For ScAlN2 (P3m1), the pressure is varied until the volume per atom is within 0.080 Å³ of 11.039 Å³. All runs use PBEsol in the unnamed code. The data set contains runs at 0, 5, 10, 15 and 20 GPa and at no other settings.

The search starts at 0 GPa, which gives 12.229 Å³. The current value is too high. Since pressure lowers the volume per atom, the next setting is 10 GPa, which gives 11.043 Å³. This is within the tolerance, and the search ends.